## Screening crystals of space group Cm by effective hole mass

The aim is to find, among 9 crystals of space group Cm, a crystal whose effective hole mass comes to 0.128 mₑ within 0.020 mₑ. The effective hole mass of one candidate at a time is calculated with PBE in VASP. The table below shows the band gap of every candidate, as known from earlier calculations.

| candidate | band gap (eV) |
|---|---|
| Ge5SnTe4Se2 | 0.439 |
| LuScTa2Se8 | 0.674 |
| AlGa2SbAs2 | 0.315 |
| Nb2O5 | 2.530 |
| MgZnCd6Se5S3 | 0.837 |
| In2B3P2N3 | 0.558 |
| Cd6Te5S | 0.434 |
| Zn5Cd3Se3S5 | 1.088 |
| Al2Ga4SbAs2P3 | 0.632 |

In earlier results for crystals of space group Cm, a larger effective hole mass mostly appears together with a larger band gap, and the search used this relation to decide which candidates to calculate.

For LuScTa2Se8, the first crystal tried, the result is 0.514 mₑ. Since the value lies above the target, the search moves to a smaller band gap and takes AlGa2SbAs2 (0.315 eV), which yields 0.066 mₑ. The last two results, joined by a straight line, point to a band gap of about 0.365 eV. Since Cd6Te5S comes nearest among those left, with 0.434 eV, it is calculated next and gives 0.156 mₑ. The search ended after three runs without a match. Taken together, the results so far and the rule that guided the search point to a crystal with a band gap between 0.315 eV and 0.434 eV, but none of the untried candidates falls in that range. The closest result was that of Cd6Te5S, at 0.156 mₑ.